The aim here is to find the share of Ga replaced by Al at which Ga3InSb2As2 (Pm) has a formation energy of −0.21 eV/atom, within 0.01 eV/atom. The calculations use LDA in CP2K 2026.2. Runs exist for 0, 33.3, 66.7 and 100 % and for no other settings.

The first run, at 66.7 %, gives −0.24 eV/atom.
The target is higher than that, but one point isn't enough to know which way to go. A run at 0 % gives −0.18 eV/atom.
The last two points, joined by a straight line, hit the target at about 33 %. At 33.3 %, the nearest setting on offer, the result is −0.21 eV/atom.
It is within the tolerance, so the search is done after three runs.